This search looks for a crystal with a Fermi velocity of 7.03 ×10⁵ m/s, within 0.20 ×10⁵ m/s, among 13 crystals of space group Cmmm. The Fermi velocity is calculated with PBEsol in Quantum ESPRESSO, one candidate at a time.

The table below gives the known volume per atom of each candidate. The values are taken from earlier calculations.

```
candidate  volume per atom (Å³)
NbRu                     15.456
MnFe3                    10.800
NbW                      16.392
VW                       14.322
IrRu                     14.184
HfV3                     14.989
TaAl3                    16.083
CoRu                     12.396
NbSi                     15.409
WSi                      14.219
TaW                      16.469
TaMo3                    15.854
Cu3Ir                    12.409
```

Earlier results cover crystals of space group Cmmm. They show that a larger volume per atom mostly comes with a higher Fermi velocity. The workflow uses this to pick candidates. The search begins with MnFe3, which gives a Fermi velocity of 3.00 ×10⁵ m/s. This result is too low. The next candidate therefore has a larger volume per atom. It is VW, with a volume per atom of 14.322 Å³. Its result is 5.11 ×10⁵ m/s. Since the value is too low, the next crystal needs a larger volume per atom. NbW has a volume per atom of 16.392 Å³. Its calculated value is 7.74 ×10⁵ m/s. Fitting a straight line to the last two results gives a volume per atom of about 15.833 Å³. Of the candidates left, TaMo3 is closest, with 15.854 Å³. It yields 7.15 ×10⁵ m/s. This crystal is the one that was looked for. The search ends here.